Among 13 films that contain cobalt, one with a maximum atomic spin moment of 1.77 μB (tolerance 0.08 μB) is sought. Each candidate is calculated separately, r2SCAN in VASP 6.6.1. Before the calculations, each structure was relaxed using PBE.

From earlier calculations, the density of states near the Fermi level of each candidate is known:

\begin{tabular}{lrrr}
\hline
candidate & crystal structure & film & DOS within 0.2 eV of the Fermi level (states/eV per atom) \\
\hline
Al2CoPt(110) & P4/mmm & 8.5 Å & 0.342 \\
CoNiCuSn(010) & P2\_1/m & 4.3 Å & 0.694 \\
CaCo2As2(101) & I4/mmm & 7.5 Å & 0.740 \\
Al2CoPtRu2(110) & P4mm & 6.2 Å & 0.610 \\
Al2Co3Ge(100) & – & 8 Å, Ge at the surface & 0.570 \\
Co3Ir2(001) & Immm & 12.9 Å & 1.125 \\
MnFe2Co(110) & P4mm & 4.0 Å & 0.668 \\
Co3Ag(100) & I4/mmm & 5.5 Å & 0.766 \\
Co2Ir4P3(111) & – & 10 Å, Co at the surface & 0.583 \\
Fe3CoNi2(010) & C2/m & 7.2 Å & 0.855 \\
Co2Cu4Ag(100) & C2/m & 5.3 Å & 0.580 \\
Co2NiIr(100) & – & 10 Å, Co at the surface & 0.971 \\
V3GaCo3Si2(110) & – & 12 Å, Ga at the surface & 0.365 \\
\hline
\end{tabular}

In earlier results for films that contain cobalt, density of states near the Fermi level and maximum atomic spin moment mostly rise together: a higher density of states near the Fermi level goes with a larger maximum atomic spin moment. The next candidate is chosen on that basis.

The search starts at CoNiCuSn(010), which gives a maximum atomic spin moment of 1.93 μB.

Too high. MnFe2Co(110), whose density of states near the Fermi level is 0.668 states/eV per atom, is lower in density of states near the Fermi level and gives 3.95 μB.

MnFe2Co(110) went the wrong way despite its density of states near the Fermi level, so the density of states near the Fermi level alone does not decide. Continuing. To bring the value down, Al2CoPt(110) is chosen for its lower density of states near the Fermi level (0.342 states/eV per atom). Result: 1.15 μB.

Linear estimate: target near density of states near the Fermi level 0.414 states/eV per atom. V3GaCo3Si2(110), at 0.365 states/eV per atom, is closest among those left and gives 1.73 μB.

The result is close enough to 1.77 μB, and the search ends with this crystal.